Which biaxial strain in the (001) plane gives BaTiO3 (cubic perovskite) a mean nearest-neighbour distance of 2.121 Å, within 0.003 Å, is the question here, and calculations with PBE in VASP settle it. Only the settings -4.5, -3, -1.5 and 0 % enter the calculations, so the answer must come from among them.

The search starts at -3 %, where the result is 2.141 Å.

The value so far is too high. Since stretching a crystal usually moves its atoms apart, the search moves to -4.5 %, which gives 2.120 Å. This meets the target of 2.121 Å within the tolerance, so no further runs are needed.